**Locating the strain along [1-100] under uniaxial stress that yields a desired Poisson's ratio for AlBP2 (P3m1)**

The aim is a Poisson's ratio of 0.2466 (tolerance 0.0010) for AlBP2 (P3m1), to be reached by varying the strain along [1-100] under uniaxial stress. Calculations use PBEsol in Quantum ESPRESSO. Runs can be carried out only at -3, -1.5, 0, +1.5 and +3 %, with no intermediate settings.

The search begins at 0 %, with a result of 0.2280.

Too low, but a single point leaves the direction open, so a second run follows at -3 %. It yields 0.2470. No further adjustment is required, as this result meets the tolerance.